Goal: a substitution energy of 1.78 eV ± 0.09 eV among 12 bismuth-doped crystals that contain tin. Candidates are calculated one by one (PBEsol, VASP 6.6.1).

Each candidate's change in volume per atom, taken from earlier calculations, is listed below.

```
candidate  crystal structure                                                             defect  change in volume (%)
SnPbTe2                 R-3m                                         Bi-doped, cell of 28 atoms                -0.418
Si5Sn                   P3m1                                         Bi-doped, cell of 24 atoms                 0.397
Si2GeSnC2               P3m1                                         Bi-doped, cell of 24 atoms                 5.696
Cs2SnI6                Fm-3m                                         Bi-doped, cell of 36 atoms                 0.573
CdSnS3                   R32                                         Bi-doped, cell of 30 atoms                 1.533
Si2GeSn                  R3m                                         Bi-doped, cell of 28 atoms                 0.725
MoSiSn                P3_212                                         Bi-doped, cell of 27 atoms                 1.438
Ba2TiSnO6               P4mm                                         Bi-doped, cell of 40 atoms                 2.468
Ge2SnSe2S               P3m1                                         Bi-doped, cell of 24 atoms                 2.741
Si6Ge7Sn                  R3                                         Bi-doped, cell of 42 atoms                 1.483
SnSiO4                  Cmmm  Bi-doped, +2% biaxial strain in the (001) plane, cell of 24 atoms                 1.968
Mg2SiSnN4                I-4                                         Bi-doped, cell of 32 atoms                 3.793
```

Among bismuth-doped crystals that contain tin, a larger change in volume per atom has mostly gone with a higher substitution energy in earlier results, and the choice follows this. Bi-doped Si2GeSnC2 comes first and yields 2.08 eV. To come down, the search turns to a smaller change in volume per atom: Bi-doped Mg2SiSnN4 (change in volume per atom 3.793 %) yields 5.14 eV. Bi-doped Mg2SiSnN4 contradicts the rule of thumb, moving away from the target. The change in volume per atom is not all that counts, and the search goes on. To come down, the search turns to a smaller change in volume per atom: Bi-doped SnPbTe2 (change in volume per atom -0.418 %) yields 1.15 eV. By a straight line through the last two results, the target lies at a change in volume per atom of about 0.247 %, so Bi-doped Si5Sn (0.397 %) is next: 0.95 eV. Against the rule of thumb, Bi-doped Si5Sn lands further from the target. Change in volume per atom alone does not decide, and the search goes on. As the value is too low, the search moved to a larger change in volume per atom, choosing Bi-doped MoSiSn (1.438 %). The calculation gave 1.83 eV. This is the crystal sought. The search took five runs.